The goal here is to find, among 10 crystals that contain nitrogen, one with a mean nearest-neighbour distance of 1.941 Å, within 0.010 Å. Candidates were calculated one after another with PET-MAD-S 1.6 in UPET 0.3.1. The candidates are listed below together with their mean atomic mass, which was already available.

<table>
<tr><th>candidate</th><th>mean atomic mass (u)</th></tr>
<tr><td>TiWN (P3m1)</td><td>81.9</td></tr>
<tr><td>ScAl4Ga3N8 (Pm)</td><td>29.6</td></tr>
<tr><td>Al3GaInN5 (R3m)</td><td>33.6</td></tr>
<tr><td>HfNbN2 (P4/mmm)</td><td>74.9</td></tr>
<tr><td>ZrHfMo2N4 (P-6m2)</td><td>64.7</td></tr>
<tr><td>Ga2AsN3 (R3)</td><td>42.7</td></tr>
<tr><td>GaInAsN (Pm)</td><td>68.4</td></tr>
<tr><td>SbNO (I2_12_12_1)</td><td>50.6</td></tr>
<tr><td>LaSc2AlN4 (I-4m2)</td><td>39.0</td></tr>
<tr><td>Sc2AlIn3N6 (P31m)</td><td>45.4</td></tr>
</table>

Earlier data on crystals that contain nitrogen point the way here. Those with a higher mean atomic mass mostly show a larger mean nearest-neighbour distance. The search begins with ZrHfMo2N4, which gives 2.204 Å. The result lies above the target. We therefore moved to a lower mean atomic mass and tried ScAl4Ga3N8 (29.6 u), which gives 1.911 Å. A straight-line estimate through the last two results lands at a mean atomic mass of about 33.2 u. Since Al3GaInN5, at 33.6 u, is closest among the rest, it was run next and gave 1.920 Å. The last two results, joined by a straight line, suggest a mean atomic mass of about 42.9 u. The nearest candidate still available is Ga2AsN3 at 42.7 u. It gives 1.942 Å. So this is the crystal we were after, and no further candidates need checking.